GaAs (zinc blende): setting the volume per atom by biaxial strain in the (110) plane

For GaAs (zinc blende), the biaxial strain in the (110) plane is varied until the volume per atom reaches 22.4 Å³, within 0.1 Å³. Each value comes from PBEsol in VASP 6.6.1. Runs are only possible at the settings -1, 0, +1 and +2 %.

Starting at 0 %, the result is 22.7 Å³. The value so far is too high. Since stretching a crystal usually gives it more volume, the next setting is -1 %, which gives 22.4 Å³. With this result inside the tolerance, the search is complete.